## Which of the crystals that contain tellurium has the wanted mean nearest-neighbour distance?

In this part we want to find which of 8 crystals that contain tellurium has a mean nearest-neighbour distance of 2.6227 Å, within 0.0200 Å. The mean nearest-neighbour distance is calculated for one candidate at a time with HSE06 in the unnamed code. Here is the mean atomic mass of each candidate, which is known before the search starts.

| candidate | mean atomic mass (u) |
|---|---|
| Mg6TeSe5 (C2/m) | 55.7 |
| BeCu3Te4 (P-43m) | 88.8 |
| Ga2CuAgTe2SeS (P1) | 84.6 |
| Al2HgTe4 (P-42m) | 109.3 |
| ZnTe (NiAs type) | 96.5 |
| CoTe2 (CdI2 type) | 104.7 |
| CdTe (R3m) | 120.0 |
| Sc6TeO12 (R-3) | 31.0 |

Our choice was guided by earlier results for crystals that contain tellurium, where those with a higher mean atomic mass mostly also have a larger mean nearest-neighbour distance. First we calculated Sc6TeO12: 1.9910 Å. The result is too low. ZnTe, with a mean atomic mass of 96.5 u, is a candidate with a higher mean atomic mass, and it gives 2.8774 Å. The linear estimate from the last two results is a mean atomic mass of about 77.7 u. We chose Ga2CuAgTe2SeS, the nearest of those left at 84.6 u, and got 2.4449 Å. Drawing a straight line through the two latest results, we expect the target near a mean atomic mass of 89.5 u. The closest remaining candidate is BeCu3Te4 at 88.8 u, which gives 2.4518 Å. In the end the search came up empty. To hit 2.6227 Å, we would need a crystal whose mean atomic mass is between 88.8 u and 96.5 u, going by the trend in our results and the rule we followed. There is no untried candidate in that range, so we stopped after four runs. The closest value we saw was 2.4518 Å, for BeCu3Te4.